The task is to find the biaxial strain in the (0001) plane at which Ti3NbN4 (R-3m) has a mean nearest-neighbour distance of 2.1193 Å, within 0.0030 Å. Calculations with PBEsol, run in Quantum ESPRESSO 7.5, provide the answer. The available runs cover 0, +1.5, +3 and +4.5 % and nothing in between.

The search opens at +3 %, where the result is 2.1399 Å. The value so far is too high. Since stretching a crystal usually moves its atoms apart, the next setting to try is +1.5 %, which gives 2.1266 Å.

Drawing a straight line through the last two points puts the target near +0.7 %. The closest setting we can use is 0 %, and it yields 2.1131 Å. The search ends without a match. The target, 2.1193 Å, falls between the results for 0 % and +1.5 %, two adjacent settings, yet both miss it by more than the tolerance. The nearest result is 2.1131 Å, from 0 %. Drawing a straight line between the two results puts the target at roughly +0.7 %.